Selecting among elemental crystals by Young's modulus

Which of 8 elemental crystals has a Young's modulus of 70.00 GPa, within 10.00 GPa? To answer this, the candidates are calculated one at a time with MS2 in VASP. The table below lists the mean nearest-neighbour distance of each candidate. These values come from earlier calculations.

```
candidate    mean nearest-neighbour distance (Å)
Nb (bcc)                                   2.863
Te (P3_121)                                2.869
Pd (fcc)                                   2.744
Cu (fcc)                                   2.506
Au (fcc)                                   2.879
W (bcc)                                    2.734
Mo (bcc)                                   2.725
V (bcc)                                    2.575
```

Earlier results for elemental crystals show that those with a larger mean nearest-neighbour distance mostly have a lower Young's modulus. This guides the choice.

The search starts with Mo. It gives 344.37 GPa. The value is too high. So the search moves to a larger mean nearest-neighbour distance. The next candidate is Au (2.879 Å), which gives 70.57 GPa. That matches the target. No further crystal needs to be checked.